**Search among crystals of space group P-4m2 that contain phosphorus for a prescribed density**

Target: a density of 4.207 g/cm³ within 0.100 g/cm³, among 16 crystals of space group P-4m2 that contain phosphorus. Each candidate was calculated individually with GFN1-xTB using tblite.

Each candidate is listed below with its mean atomic mass, which was available before the search.

| candidate | mean atomic mass (u) |
|---|---|
| In2AsP | 83.9 |
| Ga2AsP | 61.3 |
| Al5GaP6 | 32.5 |
| Al2GaInP4 | 45.3 |
| In6SbAs2P3 | 87.8 |
| GaInP2 | 61.6 |
| GaInAsP | 72.6 |
| B2PN | 16.7 |
| Al4AsP3 | 34.5 |
| AlB3P4 | 22.9 |
| AlGa2SbP4 | 51.5 |
| AlGaAsP | 50.7 |
| Al3InP4 | 40.0 |
| Al3GaIn2P6 | 47.2 |
| Al3AsP2 | 36.3 |
| B3SbP4 | 34.8 |

Within crystals of space group P-4m2 that contain phosphorus, earlier results link a higher mean atomic mass to a higher density in most cases. The candidates were chosen on this basis.

1. The search starts with Al5GaP6, which gives 2.501 g/cm³.
2. To raise the result, a candidate with a higher mean atomic mass was selected: GaInP2, with 61.6 u. It gives 4.252 g/cm³.

With this result within the tolerance, the search is complete. It required two runs.